Calculations with rVV10 in VASP 6.6.1 determine the biaxial strain in the (10-10) plane that brings the density of PtS2 (CdI2 type) to 7.292 g/cm³ within 0.020 g/cm³. The available settings are limited to 0, +1, +2 and +3 %.

Starting at 0 %, the result is 7.502 g/cm³. As stretching a crystal usually lowers its density, a value that is too high points to +1 %. That run gives 7.396 g/cm³. A straight line through the last two runs reaches the target at about +2.0 %. The nearest available setting, +2 %, gives 7.288 g/cm³. The search is complete after three runs, as this result lies within tolerance.